# A prescribed mean nearest-neighbour distance for ZrGe2SnSe8 (Pmm2) and the pressure required to reach it

Calculations with PBE+D3(BJ), performed with GPAW 26.7.0, are used to establish at which pressure the mean nearest-neighbour distance of ZrGe2SnSe8 (Pmm2) comes to 2.5776 Å within 0.0020 Å. The settings open to calculation are restricted to 0, 2, 4 and 8 GPa.

The first run, at 0 GPa, gives 2.5910 Å.
The value obtained so far is too high. Since pressure usually brings the atoms closer together, the next run is made at 4 GPa, which gives 2.5770 Å.
Since this falls within the tolerance, the search is complete, two runs having been made.
If the runs are interpolated, exactly 2.5776 Å corresponds to about 3.83 GPa.